Search over pressure for a given lattice parameter c of SrMgVO4 (I4mm)

Using the unnamed code with PBE, a series of runs is made to locate the pressure at which the lattice parameter c of SrMgVO4 (I4mm) matches 11.6714 Å to within 0.0200 Å. It should be borne in mind that the workflow permits runs at 0, 5, 10 and 15 GPa alone.

Run one is made at 0 GPa and gives 12.1287 Å. The value so far is too high. Since pressure usually shortens the lattice parameters, the next setting lies on the side this indicates, and 10 GPa gives 11.8003 Å. The last two points, joined by a straight line, meet the target at around 13.9 GPa. Taking the nearest available setting, 15 GPa, the result is 11.6777 Å. This falls within tolerance, so the search is complete after three runs.